The runs below search for the pressure that gives ZnS (zinc blende) a band gap of 2.395 eV, allowing 0.020 eV either way. They were done with PBE in SIESTA. Calculations exist at 0, 1.5, 3 and 6 GPa. Settings in between were not run.

Starting at 0 GPa, the calculation gives 2.186 eV. The search started at one end of the available settings. That first value is too low, so the remaining candidates all lie on one side, and 3 GPa comes next. Its result is 2.387 eV. This is within the tolerance, and the search ends after two runs.